We look for the strain along the line at right angles to a shortest lattice vector under uniaxial stress that brings the electron affinity of PbIF (single layer) to 3.806 eV (tolerance 0.004 eV), using N12-SX in VASP. Runs are possible only at -1, 0, +1 and +2 %.

At 0 %, the first result is 3.745 eV. That is too low. One run does not show which way to go, so a second run follows at +2 %. It gives 3.804 eV. The result is close enough to the target of 3.806 eV. The search stops here.